The mean nearest-neighbour distance of MgZnO2 (R-3m) is to be brought to 2.0833 Å, with a tolerance of 0.0010 Å, by varying the biaxial strain in the (0001) plane. All values are obtained from LDA calculations in CP2K. The settings at which a calculation may be performed are restricted to -2.4, -1.6, -0.8 and 0 %.

First, the calculation is carried out at 0 %. The result is 2.1009 Å.

It is known that stretching a crystal usually moves its atoms apart. With the current value too high, the setting is therefore moved to -1.6 %, and 2.0840 Å is obtained. This is within the tolerance, and the search is ended.